What pressure brings the density of Zr (diamond) to 5.41 g/cm³? We accept anything within 0.05 g/cm³ and find it with PBE calculations in the unnamed code. Keep in mind that runs are possible only at -2, -1, 0, 0.3, 0.7, 1.5, 3, 5, 7.5 and 10 GPa, and at no other setting.

At 0 GPa, our first calculation comes out at 4.90 g/cm³. Here the physics tells us where to go: pressure raises the density. Our value is too low, so we step to 5 GPa and get 5.51 g/cm³. We know the answer lies somewhere between 0 GPa and 5 GPa. So we pick 1.5 GPa in that range and get 5.09 g/cm³. The runs at 1.5 GPa and 5 GPa bracket the target. At 3 GPa, between them, we get 5.28 g/cm³. The settings 3 GPa and 5 GPa are next to each other, and the target of 5.41 g/cm³ falls between their results. Neither is close enough. The better of the two is 5 GPa, giving 5.51 g/cm³. If we join the two results with a straight line, it reaches the target at about 4.13 GPa.